Let me now determine at which biaxial strain in the (100) plane the density of Zr4Hf3N7 (C2/m) equals 9.55 g/cm³ to within 0.02 g/cm³. I calculate it with PBE, running VASP. I can only run the calculation at 0, +1, +2 and +3 %, so I will restrict the search to these settings.

My first calculation is at 0 %. It gives 9.92 g/cm³. So far the result is too high, and I know that stretching a crystal usually lowers its density. That points me to +1 %. It gives 9.81 g/cm³. The linear estimate from the last two runs is about +3.4 %. The nearest setting I can use is +3 %, and there I obtain 9.56 g/cm³. That is within the tolerance, so I stop here.